We now ask at which biaxial strain in the (0001) plane the strain normal to the plane of Bi2Se3 (R-3m) reaches 2.3 %, to within 0.2 %, and we answer this with calculations using PBE+D3(BJ) in VASP. The calculations, however, can be carried out only at -2, -1, +1 and +2 %, so any answer has to come from among these settings.

The first run, at −1 %, gives 1.1 %.
We know that a crystal that is stretched in a plane usually gets thinner across it. With the current value too low, this points us toward −2 %, and the run there gives 2.2 %.
The target is met at −2 % with 2.2 %, and the search has taken two runs.